Target for CuRh2Sn (Heusler): density of 10.42 g/cm³, tolerance 0.01 g/cm³. The setting varied is biaxial strain in the (001) plane. Calculations use MACE-MPA-0 in MACE. Runs are possible only at 0, +1.2, +2.4 and +3.6 %.

The first calculation, at 0 %, returns 10.70 g/cm³. Current result: too high. Because stretching a crystal usually lowers its density, +2.4 % is the setting to try next. The run gives 10.54 g/cm³. A straight line through the last two runs reaches the target near +4.2 %. Nearest available setting +3.6 % gives 10.43 g/cm³. Close enough to the target of 10.42 g/cm³. Search finished.